Out of 10 films with (010) faces, the search looks for one with an ionisation energy of 5.0 eV ± 0.1 eV. Each candidate is calculated in turn with PBEsol in Quantum ESPRESSO. Earlier calculations give the following values of band gap for the candidates.

\begin{tabular}{lrrr}
\hline
candidate & crystal structure & film & band gap (eV) \\
\hline
In3SbAsP(010) & Cm & 8.7 Å & 0.975 \\
TlBiCl4(010) & Cmmm & 20.2 Å & 1.698 \\
GaAl3N4(010) & Cm & 6.3 Å & 2.538 \\
Li4SiGeO6(010) & Cm & 9.5 Å & 4.153 \\
Nb2O5(010) & Pmmn & 12.9 Å & 1.218 \\
ZnCdHgTe3(010) & Imm2 & 9.0 Å & 1.119 \\
HfSnO4(010) & Cmmm & 6.8 Å & 2.700 \\
TiO2(010) & P2\_1/c & 7.3 Å & 1.898 \\
ZnBeTeS(010) & Cm & 7.7 Å & 2.264 \\
PbF2(010) & Pnma & 7.7 Å & 4.349 \\
\hline
\end{tabular}

For films with (010) faces, earlier results indicate that band gap and ionisation energy mostly rise together. Candidates with a larger band gap are therefore expected to have a higher ionisation energy.

1. Calculated first, ZnBeTeS(010) has an ionisation energy of 5.7 eV.
2. As the result exceeds the target, the next candidate should have a smaller band gap. Nb2O5(010), with 1.218 eV, yields 5.8 eV.
3. Nb2O5(010) moved the result away from the target, showing that the band gap is not all that matters. To bring the result down, a crystal with a smaller band gap is chosen, namely In3SbAsP(010) at 0.975 eV, and it yields 4.9 eV.

This crystal is the one that was sought, and the search ends here.